Our goal is a volume per atom of 15.595 Å³ for LaLuRu6Si4 (P6/mmm), within 0.030 Å³, and the setting we can change is the biaxial strain in the (0001) plane. We find it by running PBEsol calculations in GPAW 26.7.0. The settings available to us are limited to -3, -2, -1 and 0 %, so the search has to stay within these values.

To start, we run the calculation at 0 %. It gives 15.975 Å³. At this point the result is too high. Here a basic fact helps us: stretching a crystal usually gives it more volume. Following it, we choose -1 % for the next run and obtain 15.783 Å³. The last two runs define a straight line, and that line reaches the target near -2.0 %. The closest setting on offer is -2 %. It gives 15.589 Å³. We have reached 15.595 Å³ within the tolerance, and the search ends here.